**Tuning the density of Mg3Zn2Be3S8 (C2/m) by varying the pressure**

The task is to find the pressure that gives Mg3Zn2Be3S8 (C2/m) a density of 3.5 g/cm³ within 0.1 g/cm³. Each run is a MACE-MPA-0 calculation in MACE 0.3.16. Only 0, 2, 4 and 8 GPa are available as settings for the runs.

At 0 GPa, the first calculation gives 2.9 g/cm³. So far the value is too low. The next setting follows from the fact that pressure raises the density, which points to 2 GPa. Its result is 3.0 g/cm³. Still short of the target, though moving the right way. A run further on at 4 GPa gives 3.1 g/cm³. The direction was right, but the step was too small. Going further to 8 GPa gives 3.5 g/cm³. The value is acceptably close to 3.5 g/cm³, so no further runs are needed.